The search described here concerns the biaxial strain in the (0001) plane at which the band gap of ScAlInN3 (P3m1) attains 1.627 eV, allowing a deviation of 0.004 eV. It relies on calculations with PBEsol, run in FLEUR MaX-R8.1. Calculations can be performed only at the following settings: -1, 0, +1 and +2 %.

The starting point is -1 %, which gives 1.565 eV.
The search began at the edge of the range of settings, where the computed value proved too low. All remaining candidates lie on a single side, and among them 0 % is examined next, with a result of 1.626 eV.
This agrees with the target within the tolerance, so no further calculation is required.